We search for the biaxial strain in the (001) plane that brings the mean nearest-neighbour distance of Cd2PbF6 (I4/mmm) to 2.406 Å ± 0.003 Å, using PBE in GPAW 26.7.0. Calculations are available only at -1.5, 0, +1.5 and +3 %.

We start at 0 % and obtain 2.413 Å.

The value so far is too high. Since stretching a crystal usually moves its atoms apart, the next run uses -1.5 %, which gives 2.397 Å. Neither -1.5 % nor 0 % gives a result within the tolerance, although the target of 2.406 Å lies between them and no setting exists in between. The best is 0 %, with 2.413 Å. A straight line through both results meets the target at roughly -0.7 %.